Target basal-plane phonon-limited resistivity at 300 K among crystals that contain copper

Among 8 crystals that contain copper, one with a basal-plane phonon-limited resistivity at 300 K of 24 μΩ cm, within 1 μΩ cm, was sought. Each candidate was calculated in turn with PBEsol in the unnamed plane-wave code.

Each candidate's Fermi velocity, known from previous calculations, is shown in the table below.

| candidate | mean Fermi velocity (×10⁵ m/s) |
|---|---|
| Ta2CuW (P4/mmm) | 3.194 |
| AlCu2Ag (P-3m1) | 7.985 |
| CoCu2Mo (P4mm) | 3.168 |
| TiAlCu (I4mm) | 2.950 |
| CuAuGe2 (P-3m1) | 10.180 |
| Al2CuAg (P3m1) | 8.567 |
| AlNiCu (P3m1) | 4.927 |
| AlCu2Pt (P-3m1) | 6.053 |

The choice was guided by earlier results for crystals that contain copper, in which a higher Fermi velocity mostly went with a lower basal-plane phonon-limited resistivity at 300 K.

The calculation for AlCu2Ag, taken first, gave 6 μΩ cm.

This was too low, so a crystal with a lower Fermi velocity came next: CoCu2Mo, whose Fermi velocity was 3.168 ×10⁵ m/s. It gave 18 μΩ cm.

The value was below the target. A lower Fermi velocity was needed, and TiAlCu, at 2.950 ×10⁵ m/s, gave 25 μΩ cm.

That result was within the tolerance, and the search among the crystals ended with this one.